The aim here is to find the biaxial strain in its plane for which GeSn2Se6 (single layer) has an ionisation energy of 5.984 eV, within 0.030 eV, using PBEsol calculations in VASP. Runs are limited to 0, +1.5, +3 and +6 %, and no intermediate settings are available.

We begin at 0 %, which gives 5.831 eV. At the extreme setting used first, the value was too low. Settings on one side are therefore the only ones left, and +3 % was tried next. It gave 6.119 eV. A straight line through the last two runs reaches the target at about +1.6 %. The nearest available setting is +1.5 %, which gives 5.985 eV. This agrees with the target of 5.984 eV within the tolerance, and the search ends after three runs.